## Screening of crystals that contain magnesium with respect to maximum zone-centre phonon frequency without LO shift

For a set of 11 crystals that contain magnesium, a candidate with a maximum zone-centre phonon frequency without LO shift of 272.67 cm⁻¹, within 20.00 cm⁻¹, was sought. The calculations were performed with the unnamed plane-wave code and PBE, one candidate at a time.

The table below summarizes the mean atomic mass of the candidates, which was known prior to the search.

```
candidate,mean atomic mass (u)
MgZnSi4O10 (Amm2),22.63
MgAu2SiS4 (Pmn2_1),71.82
Na2MgC2O6 (R-3),17.30
Mg2SiSnN4 (I-4),31.43
MgAuP (P-62m),84.08
Mg2CdHgSe4 (Pmm2),84.69
Mg2Zn3Te3Se2 (R3m),78.55
Mg5ZnS6 (R3),31.61
Mg2SiSnO6 (R3),29.14
NaMg2Ta3O10 (P4/mmm),48.40
MgNi (CsCl type),41.50
```

For crystals that contain magnesium, earlier results indicate that the maximum zone-centre phonon frequency without LO shift is mostly lower when the mean atomic mass is higher. This relation was applied in selecting the candidates.

Initially, NaMg2Ta3O10 was calculated, and its maximum zone-centre phonon frequency without LO shift was found to be 887.44 cm⁻¹.

Since the value exceeded the target, Mg2CdHgSe4, with a higher mean atomic mass of 84.69 u, was calculated next, yielding 268.46 cm⁻¹.

This crystal matches the target of 272.67 cm⁻¹ within the tolerance and was accordingly taken as the result of the search.